Using MACE-MPA-0 in MACE, we look for the strain along [001] under uniaxial stress that brings the volume per atom of AlCuPt2 (P4/mmm) to 14.187 Å³, within 0.008 Å³. Keep in mind that the settings are fixed in advance. Only 0, +1.2, +2.4 and +3.6 % can be used.

The first run, at 0 %, gives 14.089 Å³.

To correct a value that is too low, we use the fact that stretching a crystal usually gives it more volume. This leads to +1.2 %, and the run gives 14.137 Å³.

Following a straight line through the last two points, the target should lie near +2.4 %. So the next run is at +2.4 %, the closest setting, and gives 14.190 Å³.

With this result close enough to 14.187 Å³, the search ends after three runs.

For reference, the following table collects every run from this section in the order they were made.

| strain (%) | volume per atom (Å³) |
|---|---|
| 0 | 14.089 |
| 1.2 | 14.137 |
| 2.4 | 14.190 |